The thickness of a film with (111) faces at which K2S (antifluorite) reaches a given minimum direct gap

This part of the data set asks at which thickness of a film with (111) faces the minimum direct gap of K2S (antifluorite) reaches 2.302 eV, within 0.008 eV. The answer comes from calculations with PBE in FLEUR MaX-R8.1. The crystal structures had been relaxed with r2SCAN before these calculations were made. The data set contains runs for 4.2, 8.5, 12.7 and 17 Å, and for no other settings.

The first setting tried is 8.5 Å, and the result is 2.239 eV. This is too low. With one run it is not yet clear which way to go, so a second run is made at 4.2 Å. It gives 2.151 eV. That moved away from the target. The search therefore turns to 12.7 Å, on the other side, which gives 2.283 eV. Since the last step did not go far enough, 17 Å is tried next, and it gives 2.304 eV. This is within the tolerance, and the search ends after four runs.